# Searching films that contain tellurium for a target electron affinity

The electron affinity of 11 films that contain tellurium is calculated one by one with HISS in the unnamed code until one comes within 0.030 eV of 3.685 eV. Structural relaxation had been done earlier, with HSE06. Earlier calculations provide the band gap for every candidate, as listed in the table.

| candidate | crystal structure | film | band gap (eV) |
|---|---|---|---|
| Ag2GeTeS2(010) | Imm2 | 17.8 Å | 1.5 |
| Ga2GeTe(110) | I-42d | 16.8 Å | 1.3 |
| TeO2(100) | P2_12_12_1 | 6.4 Å | 4.3 |
| ZnTe(11-20) | P6_422 | 11.4 Å | 1.4 |
| Mg2CdHgTe4(11-20) | P3m1 | 4.6 Å | 3.3 |
| In2GeTe(110) | I-42d | 6.8 Å | 1.0 |
| Pb5Te3Se2(11-20) | R-3m | 8.9 Å | 1.6 |
| Sc2TeS2(010) | Immm | 5.1 Å | 3.1 |
| MgHgTe2(110) | I-42d | 11.4 Å | 2.4 |
| Ga2In2Te5S(010) | Cm | 8.3 Å | 2.3 |
| Sn2Te5(100) | C2/m | 17.5 Å | 1.4 |

Since earlier results for films that contain tellurium show that those with a larger band gap mostly have a smaller electron affinity, the band gap of each candidate offered a guide to where its electron affinity would lie.

The first result is that of Ga2In2Te5S(010): 3.847 eV. The result lies above the target. The next candidate therefore has a larger band gap: MgHgTe2(110), at 2.4 eV, which gives 3.680 eV. This is the crystal sought, since its result meets the target of 3.685 eV.